Among 11 crystals of space group Cm, the search looks for one whose effective electron mass comes to 0.045 mₑ, give or take 0.010 mₑ, calculating candidates one by one with LDA in CP2K. Before these calculations, the crystal structures had been relaxed with a different method, r2SCAN. The table below gathers the minimum direct gap of each candidate, taken from earlier calculations.

| candidate | minimum direct gap (eV) |
|---|---|
| GaAlP2 | 1.530 |
| Mg3Sc2Al3InO12 | 3.620 |
| YSc4InN6 | 0.468 |
| Al6Sb3As2P | 0.566 |
| Y7AlN8 | 1.483 |
| Si4Ge5Sn | 0.596 |
| GaAlSb2 | 0.314 |
| YScInN3 | 1.213 |
| ScGaO3 | 2.799 |
| Mg5Se2S3 | 2.534 |
| GaAlN2 | 2.952 |

For crystals of space group Cm, previous calculations show that those with a larger minimum direct gap usually also have a larger effective electron mass, and the search makes use of this trend.

1. For Al6Sb3As2P, the first crystal tried, the result is 0.120 mₑ.
2. The value lies above the target. A smaller minimum direct gap is needed, and GaAlSb2, with 0.314 eV, gives 0.043 mₑ.

That is within the tolerance, so this crystal is the one the search was looking for, found after two runs.